The question is at which pressure the lattice parameter a of LuIn2Bi2As (P-6m2) reaches 4.7202 Å, within 0.0020 Å. Calculations with PET-MAD-S 1.6 in UPET answer it. No runs can be made at settings other than 0, 0.5, 1 and 1.5 GPa.

The search starts at 0 GPa. The result is 4.7536 Å.

The last result was too high. It follows from physics that pressure usually shortens the lattice parameters. The search accordingly proceeds to 1 GPa. The run gives 4.7208 Å. The target of 4.7202 Å is met within the tolerance. The search stops here.